Finding the biaxial strain in the (001) plane that gives GeC3O8 (C2) a target band gap

This workflow looks for the biaxial strain in the (001) plane that brings the band gap of GeC3O8 (C2) to 5.113 eV, with a tolerance of 0.004 eV. The calculations use r2SCAN in GPAW. Only the settings 0, +1.5, +3 and +4.5 % can be computed.

The first run, at +1.5 %, gives 5.099 eV.
This is below the target, and a single run does not show which way to move, so a second run is made at +4.5 %. It gives 5.020 eV.
Since the value moved further from the target, the direction is reversed and the next run is at 0 %. The result is 5.110 eV.
That is close enough to the target of 5.113 eV, and the search stops after three runs.